For Bi2Te3 (R-3m), we look for the biaxial strain in the (0001) plane at which the density equals 7.84 g/cm³ within 0.01 g/cm³. Each run uses PBE+D3(BJ) in VASP 6.6.1. We can run the calculation only at -2, -1, 0, +1 and +2 %.

The search opens with a run at −1 %. It yields 7.98 g/cm³.

The value so far is too high. Since stretching a crystal usually lowers its density, the next run moves to +1 %, which gives 7.84 g/cm³.

With this value inside the tolerance, the search stops. It takes two runs in all.